At which share of Li replaced by Ag does the density of states near the Fermi level of Li (bcc) reach 0.372 states/eV per atom, within 0.010 states/eV per atom? We answer this with PBE calculations in SIESTA 5.4.2. Calculations can be done at 0, 25, 50 and 75 % only.

At 0 %, the first run gives 0.481 states/eV per atom. The search started at an end of the range. That result is too high. The remaining settings all lie on one side. We run 25 % next and obtain 0.372 states/eV per atom. This value is within the tolerance of the target. The search took two runs in total.